### Reaching a chosen density in TiTaSi4 (Amm2) by adjusting biaxial strain in the (001) plane

For TiTaSi4 (Amm2), we search for the biaxial strain in the (001) plane that yields a density of 6.405 g/cm³, allowing a deviation of 0.010 g/cm³. Each trial is a calculation with MACE-MPA-0 in MACE 0.3.16. In answering it, we can draw only on calculations at -0.75, 0, +0.75 and +1.5 %, the settings at which runs are possible.

A first calculation at 0 % returns 6.528 g/cm³.
The result up to this point is too high. It is known that stretching a crystal usually lowers its density, so the setting has to be shifted accordingly, and with +0.75 % the calculation gives 6.463 g/cm³.
The linear estimate based on the two most recent runs is about +1.42 %. Since +1.5 % is the nearest setting available, we calculate there and find 6.400 g/cm³.
The result is close enough to the target value of 6.405 g/cm³ to fall within the tolerance, and the search is complete after three runs.